We want the pressure at which ZrHfO4 (P4/mmm) has a minimum direct gap of 5.377 eV, give or take 0.008 eV. The runs below use HSE06@PBE in GPAW. The crystal structures were relaxed beforehand with PBEsol, not with the method used for these values. The choice is limited to 0, 5, 10 and 15 GPa, so any answer has to be one of those.

The run at 10 GPa is the starting point, and it yields 5.433 eV.

Too high, but a single run doesn't show the trend. A second run at 5 GPa gives 5.380 eV.

The result is within the tolerance around the target, which ends the search after two runs.